# Selecting from point defects in crystals that contain mercury by change in volume per atom

Task: among 9 point defects in crystals that contain mercury, find one whose change in volume per atom is -5.20 %, within 0.09 %. The change in volume per atom comes from r2SCAN calculations in the unnamed plane-wave code, done one at a time. For each candidate, the distance to the site's neighbours is already known from previous calculations. The table lists these values.

| candidate | crystal structure | defect | mean distance to neighbours (Å) |
|---|---|---|---|
| MgHgTe2 | I-42d | 25% Ag | 2.7632 |
| SrHg | CsCl type | Ag-doped, cell of 32 atoms | 3.4199 |
| HgPt2Se3 | P-3m1 | 12.5% Au | 2.6391 |
| CdHgS2 | Pna2_1 | P-doped, cell of 32 atoms | 2.4745 |
| Ag2HgSnTe2Se2 | Fmm2 | Cd-doped, cell of 32 atoms | 2.7799 |
| GaCuHg2S4 | I-4 | 25% Ag | 2.5267 |
| CdHg2Te2Se | P3m1 | N-doped, cell of 24 atoms | 2.2060 |
| ZnCd3HgSe5 | Cm | Bi-doped, cell of 40 atoms | 2.7983 |
| Zn3CdHg4Te8 | R3m | Au-doped, cell of 48 atoms | 2.7107 |

Earlier results for point defects in crystals that contain mercury show that those with a larger distance to the site's neighbours mostly have a larger change in volume per atom. This guides the choice of the next candidate.

1. The search starts with GaCuHg2S4 with 25% Ag, which gives -1.50 %.
2. The value lies above the target, so the next candidate needs a smaller distance to the site's neighbours. N-doped CdHg2Te2Se, with 2.2060 Å, gives -5.20 %.

This is the crystal the search was aiming for.